# Finding the pressure that gives TaO2F (P4_2/mmc) a chosen band gap

We look for the pressure that brings the band gap of TaO2F (P4_2/mmc) to 2.136 eV, with a tolerance of 0.004 eV, using PBE calculations in Quantum ESPRESSO. Calculations can only be run at the following settings: 0, 1.5, 3, 4.5 and 6 GPa.

A first run at 0 GPa yields 2.111 eV. At the extreme setting the value is too low. With no setting further out to try, the search has to continue on the opposite side, and 3 GPa is the next candidate. Its result is 2.156 eV. From a straight line through the two most recent points, the target lies near 1.7 GPa. At 1.5 GPa, the nearest available setting, the result is 2.134 eV. That is within the tolerance, so the search finishes after three runs.